We want to find, among 9 crystals of three elements, one with a Young's modulus of 53.99 GPa, give or take 7.00 GPa. I calculate the Young's modulus with PET-OMat-S in UPET 0.3.1 for one candidate after the other. We already have the mean nearest-neighbour distance of each candidate from earlier calculations. I have listed them here:

```
candidate              mean nearest-neighbour distance (Å)
HfWTe8 (P422)                                        2.875
Ta8Ni3Pt (Ibam)                                      2.564
Ti2CoCu (P4mm)                                       2.550
GaIn2Sb3 (Imm2)                                      2.756
SrAlPt (P-6m2)                                       2.797
AlBiS3 (P2_1/m)                                      2.500
MgCo3O4 (Amm2)                                       1.978
NbFeSb (half-Heusler)                                2.581
MnFeGe2 (P2_1)                                       2.392
```

For crystals of three elements, earlier results suggest that the mean nearest-neighbour distance and the Young's modulus mostly move in opposite directions: a larger mean nearest-neighbour distance tends to mean a lower Young's modulus. I chose the candidates with this in mind. I started with Ta8Ni3Pt, which gave 211.92 GPa. Since the result is above the target, I moved to a larger mean nearest-neighbour distance and took HfWTe8 (2.875 Å), which gave 37.62 GPa. From the two latest results, a straight line suggests a mean nearest-neighbour distance of roughly 2.846 Å. Among the remaining candidates, SrAlPt is closest with 2.797 Å. Its result was 39.97 GPa. The result lies below the target. The next candidate was GaIn2Sb3, with a smaller mean nearest-neighbour distance of 2.756 Å, and it gave 49.58 GPa. With 49.58 GPa, GaIn2Sb3 meets the target of 53.99 GPa. In all, this took four runs.